Which of 15 films with (100) faces has an electron affinity of 4.00 eV, within 0.10 eV? We calculate the electron affinity for one candidate at a time, with PBE0@PBE in GPAW. PBEsol provides the relaxed structures. The calculations here start from them. Earlier calculations give the band gap of each candidate. The table lists them.

| candidate | crystal structure | film | band gap (eV) |
|---|---|---|---|
| Al3In2As5(100) | Imm2 | 6.2 Å | 1.553 |
| MgGeN2(100) | Pna2_1 | 13.7 Å | 3.424 |
| Al2InAsP2(100) | Imm2 | 8.0 Å | 2.696 |
| Li3Al2GaO6(100) | C2/m | 4.3 Å | 4.665 |
| MgZn4S5(100) | I-4 | 12.8 Å | 3.498 |
| ZnCd2S3(100) | C2 | 18.0 Å | 3.324 |
| SiGeN2O(100) | P2_1 | 9.6 Å | 5.057 |
| K2PtH4(100) | I4/mmm | 8.5 Å | 4.661 |
| Cd4HgTe5(100) | I-4 | 20.5 Å | 1.975 |
| KLiZnS2(100) | I-4m2 | 3.9 Å | 4.417 |
| BaSeO3(100) | P2_1/m | 8.9 Å | 5.890 |
| HfMoO5(100) | Pmn2_1 | 3.8 Å | 4.914 |
| In2TeS(100) | Pmn2_1 | 8.4 Å | 2.084 |
| K2S3(100) | Cmc2_1 | 3.6 Å | 3.598 |
| GaInO3(100) | C2/m | 19.1 Å | 4.100 |

The choice follows a trend from earlier results for films with (100) faces: a larger band gap mostly comes with a smaller electron affinity.

The search begins with KLiZnS2(100), at an electron affinity of 1.55 eV. Too low. Cd4HgTe5(100) has a smaller band gap, 1.975 eV. Its result is 3.96 eV. Cd4HgTe5(100) gives 3.96 eV, which meets the target of 4.00 eV. We stop after two runs.